Screening crystals that contain strontium by bulk modulus

The aim was to find which of 14 crystals that contain strontium had a bulk modulus of 34 GPa, within 5 GPa. The bulk modulus was calculated for one candidate at a time with PET-OMat-S in UPET 0.3.1.

For reference, the candidates' mean nearest-neighbour distances from earlier calculations were as follows.

```
candidate           mean nearest-neighbour distance (Å)
Sr2Mn2SiGe (Pmm2)                                2.7738
BaSrAl7Ge (P4mm)                                 2.8226
Sr2ZrNbO6 (P4/mmm)                               2.2260
SrCaAsI (Pmm2)                                   2.9630
Sr2VMnO6 (P4/mmm)                                2.0695
SrGaCuP2 (I-4m2)                                 2.6135
SrEuSi3Ge (Imm2)                                 2.6234
Sr7CaIn2Bi2 (Fmm2)                               3.4228
SrNiSi2O6 (C2/c)                                 1.7618
SrAs2O6 (P-31m)                                  1.9455
SrScC4 (C2/m)                                    1.6883
Sr4NbSbS8 (C2/m)                                 2.6379
BaSrRu2O6 (Fm-3m)                                2.1724
Sr3Ir2S7 (C2/m)                                  2.5375
```

Among crystals that contain strontium, a larger mean nearest-neighbour distance had mostly gone with a lower bulk modulus in earlier results. The search used this as a guide, within crystals that contain strontium only.

1. First, SrScC4 was calculated. Its bulk modulus came out as 80 GPa.
2. Too high. A larger mean nearest-neighbour distance was sought, and BaSrRu2O6, at 2.1724 Å, gave 153 GPa.
3. With BaSrRu2O6 the result moved away from the target, contrary to the rule of thumb. More than the mean nearest-neighbour distance was involved, so the search went on. Since the value exceeded the target, Sr7CaIn2Bi2 was chosen for its larger mean nearest-neighbour distance of 3.4228 Å. Its result was 22 GPa.
4. Below target, so the search moved to a smaller mean nearest-neighbour distance: SrCaAsI (2.9630 Å) gave 19 GPa.
5. The rule of thumb failed for SrCaAsI, whose result lay further from the target. The mean nearest-neighbour distance was therefore not the whole story, and the search proceeded. Since the value fell short of the target, Sr2Mn2SiGe was chosen for its smaller mean nearest-neighbour distance of 2.7738 Å. Its result was 37 GPa.

This crystal met the target, so the search stopped here.